This page records a search among 11 crystals that contain boron for a density of 5.7 g/cm³ (tolerance 0.3 g/cm³). Each candidate was calculated individually with MS-PBEl as implemented in VASP 6.6.1.

The known mean atomic masses of the candidates are as follows.

```
candidate         mean atomic mass (u)
TaNbB2 (P4/mmm)                     74
BaRh2B2 (I4/mmm)                    73
AgSnBO4 (I-4)                       43
TaW2B6 (R-3m)                       68
CuBSe2 (I-42d)                      58
GaB2As3 (Imm2)                      53
AgSiBO4 (I-4)                       30
NbB (rock salt)                     52
BaPt2B2 (I4/mmm)                   110
Ta2WB6 (R-3m)                       68
GaB2Sb3 (Imm2)                      76
```

In earlier results for crystals that contain boron, crystals with a higher mean atomic mass have mostly shown a higher density. This observation is used to choose among the candidates.

A first calculation on GaB2As3 yields 5.3 g/cm³.

To raise the result, a candidate with a higher mean atomic mass is needed. CuBSe2, at 58 u, gives 5.7 g/cm³.

This crystal meets the target within the tolerance and is the one sought.